Screening crystals of space group Pm-3m that contain nitrogen by shear modulus

Which of these 12 crystals of space group Pm-3m that contain nitrogen has a shear modulus of 32.2 GPa, give or take 6.0 GPa? We work through them one by one with PBEsol runs in the unnamed plane-wave code. From earlier calculations we already know the formation energy for every candidate. Here they are:

| candidate | formation energy (eV/atom) |
|---|---|
| V3CdN | −0.468 |
| Ti4C3N | −1.211 |
| Sc3TiN4 | −2.027 |
| HfTi3N4 | −1.878 |
| Th3YN4 | −1.708 |
| La3YN | −0.531 |
| La3ScN | −0.526 |
| ThY3N4 | −1.805 |
| Hf3CuN4 | −1.373 |
| Sc3NbN4 | −1.926 |
| CdNi3N | −0.147 |
| La3InN | −0.926 |

Earlier results for crystals of space group Pm-3m that contain nitrogen show that those with a higher formation energy mostly have a lower shear modulus, which helps pick the next candidate.

We started with Sc3TiN4. Its shear modulus comes out at 184.2 GPa. Too high, so we chose La3ScN, with a higher formation energy of −0.526 eV/atom. It gives 34.5 GPa. That matches 32.2 GPa within the tolerance, so this is our crystal.